The change in volume per atom of BN (Fmm2) is to reach -2.56 % within 0.30 %. The pressure needed is found by calculations with rev-vdW-DF2 in VASP. Runs are possible only at 1, 2, 3 and 4 GPa.

At 2 GPa: -4.61 %.

The result is too low, but a single run does not give the direction. At 3 GPa: -6.29 %.

The last two runs, joined by a straight line, put the target near 0.8 GPa. At 1 GPa, the closest setting available: -2.58 %.

This meets the target: -2.58 % at 1 GPa, reached in three runs.